For Sr3SiO (Pnma), the thickness of a film with (100) faces is varied until the electron affinity equals 1.53 eV within 0.02 eV. All runs use HSE06 in the unnamed plane-wave code. Runs can be performed at the following settings only: 3.5, 7.1, 10.6 and 14.1 Å.

A first run at 7.1 Å gives 1.60 eV. This is too high. With one run, the direction is not yet known, so a second run is made at 10.6 Å, giving 1.53 eV. With this, the target of 1.53 eV is matched within the tolerance. The search ends here.